## Finding the pressure that gives MnB (Pnma) a chosen density

For MnB (Pnma), the density is to reach 6.749 g/cm³, within 0.005 g/cm³. The pressure needed for this is found with PBEsol calculations in Quantum ESPRESSO. Runs are available only at 0, 1.5, 3 and 4.5 GPa.

The first setting is 3 GPa. It gives 6.819 g/cm³. So far the value is too high. It is known that pressure raises the density. The search therefore moves to 1.5 GPa, which gives 6.784 g/cm³.

A straight line through the last two runs reaches the target at about 0.0 GPa. The nearest setting available is 0 GPa. It gives 6.747 g/cm³. The result is close enough to the target. The search took three runs.